From a pool of 12 crystals of space group Pnma, one candidate at a time is calculated with PBE+U in VASP, with the goal of finding a net spin moment per atom of 0.416 μB to within 0.090 μB.

The volume per atom of each candidate, known from earlier calculations, is listed below.

```
candidate   volume per atom (Å³)
Gd3InAu2Pt                 23.92
VMnAgO4                    13.10
AlFeBO4                     9.29
GdScS3                     21.78
KTiNiO4                    12.74
CrIn2O3                    14.10
MgCoGeO4                   11.30
GdInCu5                    16.02
EuWC2                      14.72
GdTlAg2S3                  23.55
CaCrO3                     10.94
EuNiSb                     22.41
```

Among crystals of space group Pnma, previous calculations show that a larger volume per atom generally accompanies a larger net spin moment per atom. The selection is informed by this correlation.

We begin with EuNiSb, for which the net spin moment per atom is 2.338 μB. As this exceeds the target, a crystal with a smaller volume per atom is chosen next: KTiNiO4, with 12.74 Å³, which gives 0.000 μB. A straight line through the last two results places the target at a volume per atom of about 14.46 Å³. Of the remaining candidates, EuWC2 (14.72 Å³) comes closest and gives 1.736 μB. A linear estimate based on the two latest results gives a volume per atom of about 13.21 Å³. The closest remaining crystal, VMnAgO4 (13.10 Å³), yields 0.000 μB. A linear estimate from the last two results suggests that the target corresponds to a volume per atom near 13.49 Å³. The nearest remaining candidate is CrIn2O3, with 14.10 Å³, which yields 0.498 μB. Agreement with 0.416 μB is achieved within the tolerance, identifying this crystal as the one sought.